# Selecting crystals with the fluorite structure by elastic constant C11

Among 10 crystals with the fluorite structure, the one sought has an elastic constant C11 of 47 GPa, allowing 5 GPa. Its elastic constant C11 is obtained candidate by candidate with PET-OMAD-S in UPET.

Earlier calculations give the mean nearest-neighbour distance of each candidate, as listed below.

| candidate | mean nearest-neighbour distance (Å) |
|---|---|
| CaCl2 | 2.87 |
| TiAl2 | 2.66 |
| CaF2 | 2.35 |
| BaCl2 | 3.14 |
| SrCl2 | 2.99 |
| NiSi2 | 2.34 |
| AuSb2 | 2.93 |
| NbH2 | 1.96 |
| CaH2 | 2.32 |
| RhSn2 | 2.73 |

Among crystals with the fluorite structure, a larger mean nearest-neighbour distance has mostly gone with a lower elastic constant C11 in earlier results, and the search uses this to choose. The search opens with CaH2, whose elastic constant C11 comes out as 92 GPa. With the result too high, TiAl2 is chosen for its larger mean nearest-neighbour distance of 2.66 Å. It returns 81 GPa. Too high a value calls for a larger mean nearest-neighbour distance. The candidate CaCl2, with 2.87 Å, is calculated next and gives 92 GPa. The rule of thumb fails for CaCl2, whose result moved away from the target. The search continues with this in mind, as mean nearest-neighbour distance is not all that matters. Since the result exceeds the target, BaCl2 follows, its mean nearest-neighbour distance being larger at 3.14 Å. The result is 49 GPa. This crystal matches the target of 47 GPa and is the one that was looked for. The search ends after four runs.